Calculations with SevenNet-0 in SevenNet 0.13.0 determine at which biaxial strain in the (0001) plane the density of SiGe5Sn3C9 (P31m) reaches 5.668 g/cm³ within 0.020 g/cm³. The accessible settings are limited to -2, -1, 0, +1 and +2 %.

A first run at 0 % gives 5.859 g/cm³. The value so far is too high. Since stretching a crystal usually lowers its density, the next setting is +1 %, which gives 5.769 g/cm³.

A linear estimate from the last two runs puts the target at about +2.1 %. The nearest setting available is +2 %, which gives 5.678 g/cm³. This meets the target within tolerance, which ends the search.